**Matching a prescribed substitution energy within a set of silicon-doped crystals**

Aim: a crystal among 11 silicon-doped crystals with a substitution energy of 8.583 eV, within 0.200 eV. Method: PET-OMat-S in UPET 0.3.1, one candidate at a time.

From earlier calculations I already have the change in volume per atom for every candidate:

\begin{tabular}{lrrr}
\hline
candidate & crystal structure & defect & change in volume (\%) \\
\hline
Al4Ag & P-6m2 & Si-doped, cell of 40 atoms & -0.261 \\
AuSb2 & Pa-3 & Si-doped, cell of 24 atoms & -1.975 \\
Ga4BiSb3 & P-4m2 & Si-doped, cell of 32 atoms & 0.182 \\
AlN & zinc blende & Si-doped, cell of 54 atoms & 3.355 \\
Sr2TaAlO6 & C2/m & Si-doped, cell of 40 atoms & -1.303 \\
HfTa2C3 & Immm & Si-doped, −1.5\% biaxial strain in the (001) plane, cell of 30 atoms & 1.751 \\
Al2Ga2As3P & Pm & Si-doped, cell of 32 atoms & -0.459 \\
AlCu & C2/m & Si-doped, cell of 30 atoms & -0.261 \\
In4SbAsP2 & P-42m & Si-doped, cell of 32 atoms & -1.638 \\
Al4GaP5 & I-4 & Si-doped, cell of 30 atoms & 1.233 \\
In2Ge2O7 & C2/m & Si-doped, cell of 33 atoms & -5.072 \\
\hline
\end{tabular}

In earlier results for silicon-doped crystals, the ones with a larger change in volume per atom have mostly shown a higher substitution energy. This guides which candidate I try next.

I start with Si-doped In4SbAsP2. Its substitution energy comes out as 0.870 eV. With the result below the target, I go to a larger change in volume per atom and calculate Si-doped AlN (3.355 %). It gives 8.579 eV. This crystal is the one I was looking for, so the search ends here.